Calculations with PET-MAD-S 1.6 in UPET were used to locate the pressure at which the density of SiC (P6_3mc) came to 3.330 g/cm³, within 0.007 g/cm³. Only the settings 0, 2.5, 5, 7.5 and 10 GPa were available for the calculations.

The first run, at 0 GPa, gave 3.214 g/cm³.
The next step followed from the fact that pressure raises the density. Given that the value so far was too low, 5 GPa was evaluated and produced 3.290 g/cm³.
A straight line through the last two runs reached the target at about 7.6 GPa. The nearest available setting, 7.5 GPa, gave 3.326 g/cm³.
The result was accordingly accepted as matching the target of 3.330 g/cm³, and the search was stopped.